The question addressed here is which biaxial strain in the (001) plane brings the volume per atom of SiGe2SnO8 (P-1) to 9.712 Å³, to within 0.010 Å³, and it is answered by a series of r2SCAN calculations with VASP 6.6.1. Only the settings -0.5, 0, +0.5 and +1 % are admissible in the runs, which means that the search proceeds over these values alone.

The first run, at 0 %, gives 9.589 Å³. As the current result is too low and stretching a crystal usually gives it more volume, the search continues on the side this indicates, with +1 %. That run gives 9.717 Å³. Since this falls inside the tolerance, the search ends, after two runs in total.